### The strain along [010] under uniaxial stress at which PdPtSi2 (Pmn2_1) reaches a set uniaxial stress

At which strain along [010] under uniaxial stress does the uniaxial stress of PdPtSi2 (Pmn2_1) come to −6.72 GPa, within 0.60 GPa? The search answers this with PBEsol calculations in VASP. Calculations are available only at -3, -1.5, +1.5 and +3 %.

The first run is at +1.5 %. It gives 2.60 GPa.

A result that is too high calls for a change of setting. The change is chosen because more stretching needs more tensile stress. −3 % is taken next. It yields −6.69 GPa.

The tolerance is met. The search took two runs in total.